Which pressure gives KLiTa2O6 (R32) a band gap of 2.767 eV, within 0.008 eV? Calculations with BLYP in Quantum ESPRESSO will tell us. Before any of these calculations, the crystal structures had been relaxed with PBEsol, which is another method. Our options for the calculation are 0, 2, 4 and 8 GPa. Any answer has to be one of these.

The first run, at 8 GPa, gives 2.830 eV. Look at where we started: an end of the range, and the value was already too high. Only one direction is left, so we go to 2 GPa, which gives 2.725 eV. Drawing a straight line through these two points, the target falls at roughly 4.4 GPa. We go to 4 GPa, the closest setting we can use, and get 2.765 eV. So we are within the tolerance of the target and can stop here.